The pressure at which the electronic permittivity of KNbO3 (R3m) reaches 5.64, within 0.01, is sought by calculations with PBEsol in the unnamed code. No settings other than 0, 2, 4 and 6 GPa were considered in the runs.

A first run at 0 GPa gives 5.52.
A value that is too low was obtained in the first run, which used the extreme setting. Only one side is therefore left, and 4 GPa is run next, giving 5.74.
A straight line through the last two runs reaches the target at about 2.2 GPa. The nearest available setting, 2 GPa, gives 5.64.
This is within the tolerance, and the search is ended.